Finding a crystal with a wanted ionisation energy among films with (10-10) faces that contain phosphorus

Sought: a crystal among 11 films with (10-10) faces that contain phosphorus with an ionisation energy of 5.45 eV, to within 0.10 eV. Calculations use PBEsol in Quantum ESPRESSO, one candidate after another. The following values of band gap for the candidates come from earlier calculations.

```
candidate          crystal structure                     film  band gap (eV)
Ga2SbP(10-10)                      –    8 Å, P at the surface            0.6
BaP2C(10-10)                    R-3m                    4.5 Å            1.2
Al4As3P(10-10)                     –   14 Å, P at the surface            1.5
Al6SbAs3P2(10-10)               P31m                   18.1 Å            1.4
CaLiP(10-10)                   P-62m                    6.0 Å            0.7
BP(10-10)                   wurtzite                    5.5 Å            0.9
InP(10-10)                  wurtzite                   14.4 Å            0.9
AlP(10-10)                  wurtzite                    6.7 Å            1.7
Ga3As2P(10-10)                P6_3mc                    6.8 Å            1.1
BaNaP(10-10)                   P-62m                    6.8 Å            0.5
Ga3AsP2(10-10)                     –  10 Å, As at the surface            0.9
```

For films with (10-10) faces that contain phosphorus, earlier results show that the ionisation energy is mostly higher when the band gap is larger, so the next candidate is chosen with that in mind.

1. The first calculation, for BaP2C(10-10), gives 4.35 eV.
2. Since the value is too low, AlP(10-10) follows, with its larger band gap of 1.7 eV. The result is 5.77 eV.
3. Linear estimate from the last two results: a band gap of about 1.6 eV. The closest remaining candidate is Al4As3P(10-10), at 1.5 eV, giving 5.49 eV.

This crystal meets the target within the tolerance, which ends the search.